I have 9 films with (11-20) faces to choose from, and I want one with a surface energy of 2.8 J/m² within 0.1 J/m². I compute the surface energy for one candidate at a time, with PET-MAD-S 1.6 in UPET 0.3.1.

Here are the known values of the mean nearest-neighbour distance for the candidates, taken from earlier calculations.

<table>
<tr><th>candidate</th><th>crystal structure</th><th>film</th><th>mean nearest-neighbour distance (Å)</th></tr>
<tr><td>CaHgI2F2(11-20)</td><td>R-3m</td><td>7.8 Å</td><td>2.414</td></tr>
<tr><td>GaP(11-20)</td><td>wurtzite</td><td>3.9 Å</td><td>2.285</td></tr>
<tr><td>Al4PN3(11-20)</td><td>P3m1</td><td>4.9 Å</td><td>1.887</td></tr>
<tr><td>Cd5Te2Se2S(11-20)</td><td>R3m</td><td>4.5 Å</td><td>2.600</td></tr>
<tr><td>Ti2N(11-20)</td><td>R-3m</td><td>6.0 Å</td><td>1.990</td></tr>
<tr><td>MoN(11-20)</td><td>P6_3/mmc</td><td>4.2 Å</td><td>2.050</td></tr>
<tr><td>TaNbN2(11-20)</td><td>P-6m2</td><td>7.4 Å</td><td>2.117</td></tr>
<tr><td>AgInTe2(11-20)</td><td>R3m</td><td>7.0 Å</td><td>2.740</td></tr>
<tr><td>NbCrC2(11-20)</td><td>P-6m2</td><td>8.7 Å</td><td>2.020</td></tr>
</table>

For films with (11-20) faces, the surface energy is mostly lower where the mean nearest-neighbour distance is larger, according to earlier results. This guided my choice.

1. Starting with Ti2N(11-20), I get 3.0 J/m² for the surface energy.
2. The value is above the target. I therefore chose NbCrC2(11-20), with its larger mean nearest-neighbour distance of 2.020 Å, and got 2.9 J/m².

This crystal is the one that matches the target of 2.8 J/m², so the search is complete.